### Finding a wanted work function among films that contain phosphorus

In this section I look among 9 films that contain phosphorus for one whose work function is 4.667 eV, to within 0.030 eV. Each candidate was calculated in turn with PBEsol, using VASP 6.6.1. From earlier calculations, the mean nearest-neighbour distance of each candidate is already known. I list these values in the following table.

| candidate | crystal structure | film | mean nearest-neighbour distance (Å) |
|---|---|---|---|
| TaNb3As2P2(010) | Cm | 6.8 Å | 2.4713 |
| BaIr2P2(101) | I4/mmm | 7.5 Å | 2.4700 |
| MoP(11-20) | WC type | 9.6 Å | 2.4055 |
| Ca2P(10-11) | R-3m | 7.1 Å | 2.7446 |
| LiCrPBr(11-20) | P3m1 | 3.5 Å | 2.3872 |
| In5AsP2N2(100) | I-4m2 | 7.9 Å | 2.3029 |
| Ga5SbP4(100) | I-4m2 | 5.9 Å | 2.3750 |
| TaNbAsP(010) | Imm2 | 10.2 Å | 2.5118 |
| Al3SbP2(110) | – | 12 Å, Sb at the surface | 2.3876 |

For films that contain phosphorus, previous results indicate that the work function is mostly smaller when the mean nearest-neighbour distance is larger. This tells me which candidate to take next.

1. The first candidate is TaNb3As2P2(010), with a work function of 4.715 eV.
2. Too high. The next choice is therefore TaNbAsP(010), with a larger mean nearest-neighbour distance of 2.5118 Å. Its result is 4.666 eV.

That matches the target of 4.667 eV, and the search among the crystals is complete.